**Which of the crystals that contain germanium has the wanted effective electron mass**

We search 12 crystals that contain germanium for an effective electron mass of 0.64 mₑ, with a tolerance of 0.02 mₑ. Candidates are calculated one by one using PBEsol in VASP. For each candidate the band gap is already known from previous calculations, as shown below.

```
candidate           band gap (eV)
Ba3GeSnB6O16 (P1)           3.392
SiGe4SnN8 (C2/m)            1.464
ZrSiGe2O8 (Pm)              1.527
Hf2SiGeO8 (P-1)             2.802
Ge3N4 (I-43d)               1.890
LaTiAlGeO6 (F-43m)          2.547
MgZnGe2O4 (Cm)              1.156
Li2Ge2O5 (Ccc2)             3.366
HfGeO4 (P312)               4.480
Al2Ga2GeSb2Te (C2)          0.606
GePbTe2 (Pm)                0.577
ZrSi2GeO8 (Cm)              3.713
```

Among crystals that contain germanium, a larger band gap has mostly gone with a larger effective electron mass in earlier results. The search uses this to choose candidates. Starting with GePbTe2, we get 0.16 mₑ. This is too low, so the next candidate has a larger band gap: Ba3GeSnB6O16, with 3.392 eV. It gives 0.76 mₑ. Drawing a straight line through the last two results gives a band gap of about 2.829 eV for the target. Next, then, is Hf2SiGeO8 (2.802 eV), with 0.73 mₑ. The last two results, joined by a straight line, point to a band gap near 1.032 eV. Running MgZnGe2O4, whose band gap of 1.156 eV is the nearest among those left, gives 0.64 mₑ. This crystal meets the target of 0.64 mₑ, and the search stops here.